Out of 11 crystals that contain platinum, we want the one with a density of states near the Fermi level of 0.80 states/eV per atom within 0.05 states/eV per atom. The density of states near the Fermi level comes from AM05 calculations in SIESTA 5.4.2, done candidate by candidate. We have the mean atomic mass for all candidates in hand. Here it is.

| candidate | mean atomic mass (u) |
|---|---|
| FePt (CsCl type) | 125.5 |
| Fe3Pt (Cu3Au type) | 90.7 |
| Pt3Rh (Cmmm) | 172.0 |
| TiAgPtRu (F-43m) | 113.0 |
| HfPtSi2 (Pmn2_1) | 107.4 |
| Cu2Pt (P-3m1) | 107.4 |
| PtSb (NiAs type) | 158.4 |
| GaAgPtRu (F-43m) | 118.4 |
| LiCuPt2O6 (R32) | 55.7 |
| PdPtSi2 (Pmn2_1) | 89.4 |
| PtRu (CsCl type) | 148.1 |

To pick candidates we lean on earlier results for crystals that contain platinum: those with a higher mean atomic mass mostly have a higher density of states near the Fermi level.

1. For GaAgPtRu, the first candidate, the density of states near the Fermi level is 0.93 states/eV per atom.
2. To bring the value down we choose a lower mean atomic mass: TiAgPtRu has 113.0 u and gives 1.05 states/eV per atom.
3. The value for TiAgPtRu moved the wrong way, which shows that the mean atomic mass is not the whole story. We keep going. To bring the value down we choose a lower mean atomic mass: Fe3Pt has 90.7 u and gives 1.14 states/eV per atom.
4. This goes against our rule of thumb: Fe3Pt took us away from the target. So the mean atomic mass is only a rough guide, and the search goes on. To bring the value down we choose a lower mean atomic mass: LiCuPt2O6 has 55.7 u and gives 0.80 states/eV per atom.

This is close enough to the target of 0.80 states/eV per atom, and the search ends with this crystal after four runs.